## Which of the crystals that contain manganese has the required mean nearest-neighbour distance

We look among 16 crystals that contain manganese for one with a mean nearest-neighbour distance of 2.8694 Å, to within 0.0400 Å. Each candidate is calculated separately with WC in SIESTA 5.4.2.

The candidates and their known mean atomic mass are listed below.

| candidate | structure | mean atomic mass (u) |
|---|---|---|
| MnBi | NiAs type | 132 |
| MnFe2Ni8Pd | Pmmm | 62 |
| CaLa2MnO6 | R-3 | 47 |
| Mg2Mn2Te3Se | P3m1 | 78 |
| Mn2Fe3Ni | P4/mmm | 56 |
| MnRuO3 | R3c | 41 |
| Mn3Zn2O8 | C2/m | 33 |
| MnZn | CsCl type | 60 |
| Mn4Sn2CN | P-3m1 | 60 |
| MnInNi2 | Heusler | 72 |
| BaMnSb2 | I4/mmm | 109 |
| Ba2MnCoO5 | P4/mmm | 52 |
| MgMn4O8 | R-3m | 29 |
| MnFe2Ni8Pt | Pmmm | 69 |
| La2MnCoO6 | R-3 | 49 |
| MnFeCo3Ni3 | R-3m | 58 |

Among crystals that contain manganese, a higher mean atomic mass has mostly gone with a larger mean nearest-neighbour distance in earlier results, and this guides which candidate to try next. First up is MnZn, with a calculated mean nearest-neighbour distance of 2.5451 Å. That is below the target, so the next candidate should have a higher mean atomic mass: Mg2Mn2Te3Se, whose mean atomic mass is 78 u. It gives 2.8496 Å. That result is within the tolerance, so this crystal is the one sought.